Our task is to find, among 11 crystals of space group Cm, a crystal whose minimum direct gap is 1.56 eV, within 0.10 eV. Each candidate is calculated in turn with PBEsol, using Quantum ESPRESSO. The mean nearest-neighbour distance of each candidate is known from earlier calculations and is listed below.

```json
[
  {"candidate": "GaAl3As4", "mean nearest-neighbour distance (Å)": 2.456},
  {"candidate": "Ge5Te2Se2S", "mean nearest-neighbour distance (Å)": 2.657},
  {"candidate": "AlGa3In2As6", "mean nearest-neighbour distance (Å)": 2.476},
  {"candidate": "Y3Sc2GaN6", "mean nearest-neighbour distance (Å)": 2.233},
  {"candidate": "ScAl2InS6", "mean nearest-neighbour distance (Å)": 2.358},
  {"candidate": "AlB3P4", "mean nearest-neighbour distance (Å)": 2.006},
  {"candidate": "YAl2InO6", "mean nearest-neighbour distance (Å)": 1.851},
  {"candidate": "AlGaIn2S5O", "mean nearest-neighbour distance (Å)": 2.267},
  {"candidate": "Cd4TeSe2S", "mean nearest-neighbour distance (Å)": 2.604},
  {"candidate": "GaPN2O", "mean nearest-neighbour distance (Å)": 1.653},
  {"candidate": "HfSi3Ge2N8", "mean nearest-neighbour distance (Å)": 1.870}
]
```

Earlier results for crystals of space group Cm show that those with a larger mean nearest-neighbour distance mostly have a smaller minimum direct gap. We use this to guide the choice. First we calculate AlGaIn2S5O and find 0.71 eV. Too low, then, and so the next candidate should have a smaller mean nearest-neighbour distance. We take AlB3P4 (2.006 Å) and find 0.66 eV. Contrary to the rule of thumb, AlB3P4 took us further from the target. The mean nearest-neighbour distance is evidently not the only factor, so we carry on. We fall short of the target, so the next candidate is YAl2InO6, with a smaller mean nearest-neighbour distance of 1.851 Å. Its result is 3.14 eV. The last two results, joined by a straight line, reach the target at a mean nearest-neighbour distance of roughly 1.950 Å. HfSi3Ge2N8, with 1.870 Å, is the nearest candidate left, and its result is 1.53 eV. This is the crystal we were looking for, and the search ends here after four runs.